The question here is which of 13 crystals that contain zinc has an effective electron mass of 0.06 mₑ, within 0.01 mₑ, where the effective electron mass is calculated with PBEsol+U in VASP one candidate at a time. The geometries were taken from an earlier relaxation with PBEsol.

Below is the band gap of every candidate as obtained in earlier calculations.

```json
[
  {"candidate": "Mg3Zn2CdO6 (Cm)", "band gap (eV)": 1.66},
  {"candidate": "MgZnAl4Se8 (F-43m)", "band gap (eV)": 1.67},
  {"candidate": "Zn7Se2S5 (I-4m2)", "band gap (eV)": 2.15},
  {"candidate": "MgZnCd2Te2Se2 (P1)", "band gap (eV)": 1.12},
  {"candidate": "Zn2AlGa3O8 (R-3m)", "band gap (eV)": 3.00},
  {"candidate": "Zn4Te2SeS (Amm2)", "band gap (eV)": 0.85},
  {"candidate": "Zn5Te3Se2 (R3m)", "band gap (eV)": 0.85},
  {"candidate": "MnZnS2 (Cm)", "band gap (eV)": 2.23},
  {"candidate": "MgZn2CdSn2O8 (C2/m)", "band gap (eV)": 0.55},
  {"candidate": "ZnCd3SeS3 (R3m)", "band gap (eV)": 1.11},
  {"candidate": "Zn2Sn2AsP3 (C2)", "band gap (eV)": 0.74},
  {"candidate": "Mg3Zn2CdSe3S3 (P31m)", "band gap (eV)": 1.92},
  {"candidate": "Zn5Te4Se (I-4)", "band gap (eV)": 1.40}
]
```

The choice is guided by a pattern seen in earlier results for crystals that contain zinc: a larger band gap mostly comes with a larger effective electron mass.

A first calculation for Zn7Se2S5 gives an effective electron mass of 0.17 mₑ.

Because the result is too high, we choose Zn5Te4Se next, whose band gap of 1.40 eV is smaller. Its value is 0.10 mₑ.

The target lies below this value. The next crystal should have a smaller band gap, and ZnCd3SeS3, at 1.11 eV, is chosen. Its result is 0.12 mₑ.

Contrary to the rule of thumb, ZnCd3SeS3 takes us further from the target, which shows that the band gap alone does not decide the outcome. We carry on from here. Because the result is too high, we choose Zn2Sn2AsP3 next, whose band gap of 0.74 eV is smaller. Its value is 0.06 mₑ.

With this result the search is complete, as this crystal is the one we set out to find.